### Finding the biaxial strain in the (0001) plane that gives K5AgS3 (P-62m) the wanted in-plane stress

For K5AgS3 (P-62m) we search for the biaxial strain in the (0001) plane that gives an in-plane stress of -2.1 GPa within 0.2 GPa. Each run is a PBEsol calculation in Quantum ESPRESSO 7.5. Runs are possible only at -3, -1.5, +1.5 and +3 %.

Starting point: -1.5 %, which gives -1.0 GPa.
The current result is too high. It helps to recall that more stretching needs more tensile stress. Following that, we moved to -3 %, with a result of -2.2 GPa.
That is within the tolerance, so the search ends here.